Task: among 15 crystals that contain carbon, find one with a net spin moment per atom of 0.227 μB (tolerance 0.030 μB). Method: PBEsol, in Quantum ESPRESSO, one candidate per run. For each candidate, the density of states near the Fermi level is already available from earlier calculations:

| candidate | structure | DOS within 0.2 eV of the Fermi level (states/eV per atom) |
|---|---|---|
| Fe3Ni3C2 | C2 | 0.77 |
| La3Mn3Al2C2 | P-4m2 | 0.81 |
| Fe3Co3Pb2C2 | Pmmm | 1.06 |
| TiWCN | P3m1 | 0.46 |
| NbCrCN | R3m | 0.41 |
| Cr3CN2 | Immm | 0.79 |
| Ta2CrCN2 | Imm2 | 0.40 |
| CrW2CN2 | Imm2 | 0.47 |
| Cd4Fe4CO | Pmmm | 0.86 |
| Fe2TeC | Pmc2_1 | 0.83 |
| Zr4CrC2N3 | I4/mmm | 0.29 |
| Cr4CN3 | Cmmm | 0.73 |
| Mn6ZnGaC2 | P4/mmm | 0.84 |
| TiTaCN | P-6m2 | 0.70 |
| Nb2CrCN2 | Imm2 | 0.46 |

For crystals that contain carbon, earlier results indicate that density of states near the Fermi level and net spin moment per atom mostly rise together: a higher density of states near the Fermi level usually means a larger net spin moment per atom. The next candidate is picked on this basis. Run 1, Cr4CN3: 0.788 μB. Too high. Next candidate, lower in density of states near the Fermi level: Ta2CrCN2 (0.40 states/eV per atom), with 0.227 μB. The target is 0.227 μB, and this crystal meets it. Total: two runs.